Which of 12 crystals of space group Pm has a Debye temperature of 602.6 K, within 10.0 K? The Debye temperature is calculated for one candidate at a time, with SevenNet-0 in SevenNet. The following table gives the known mean atomic mass of each candidate.

```
candidate     mean atomic mass (u)
MnCo3B4                         34
ZrHfTiNbSi4                     65
Hf2GeN4                         69
Ni4Pt3IrSi8                     77
CoNi2PtSi4                      60
Si2GeSnO8                       31
Co5Ni3Si3Ge5                    57
Sc3InO6                         35
HfCo2NiSi4                      58
Al2Ga2Sb3P                      74
ZrTi2NiSi4                      45
Lu2SiGeO7                       51
```

For crystals of space group Pm, earlier results indicate that the Debye temperature mostly falls as the mean atomic mass rises. Candidates were therefore chosen on this basis.

Lu2SiGeO7 is calculated first. A Debye temperature of 417.4 K is obtained.

With the result too low, Si2GeSnO8 is taken next, as its mean atomic mass of 31 u is lower. It gives 768.5 K.

The last value lies above the target. Moving to a higher mean atomic mass, ZrTi2NiSi4 (45 u) is calculated, and 408.8 K is obtained.

A straight line through the last two results puts the target at a mean atomic mass of about 37 u. Of the remaining candidates, Sc3InO6 comes closest (35 u), and it gives 454.8 K.

The last value lies below the target. Moving to a lower mean atomic mass, MnCo3B4 (34 u) is calculated, and 597.5 K is obtained.

The target 602.6 K is thereby met, so this crystal was taken as the one looked for.